## Screening crystals that contain titanium for a target shear modulus

Which of 12 crystals that contain titanium has a shear modulus of 49 GPa, within 3 GPa? Candidates are calculated one at a time with PET-OMat-S in UPET. The following volumes per atom come from earlier calculations on the candidates.

```
candidate          structure  volume per atom (Å³)
TiTaIr2               P4/mmm                 15.57
TiNbMn2O8               Cmmm                 11.01
TiTa2CN2               P-6m2                 10.80
CaTiO3      cubic perovskite                 11.76
TiAl3             Cu3Au type                 15.75
Zr3TiAl3Sn                Pm                 19.37
HfTiNbN3               P-3m1                 10.80
TiVMnFe                 P4mm                 12.38
TiNbMo2                 Imm2                 16.50
Ti2CuRu                 P4mm                 14.61
TiMnAl2O6                 R3                  9.92
TiMoN                   Imma                 12.15
```

In earlier results on crystals that contain titanium, volumes per atom and shear moduli mostly move in opposite directions, a larger volume per atom going with a lower shear modulus. The search relies on this. The search starts with TiTaIr2, whose shear modulus comes out as 94 GPa. The result lies above the target, so the search moves to a larger volume per atom. Zr3TiAl3Sn, at 19.37 Å³, gives 50 GPa. This is the crystal being looked for. The search ends after two runs.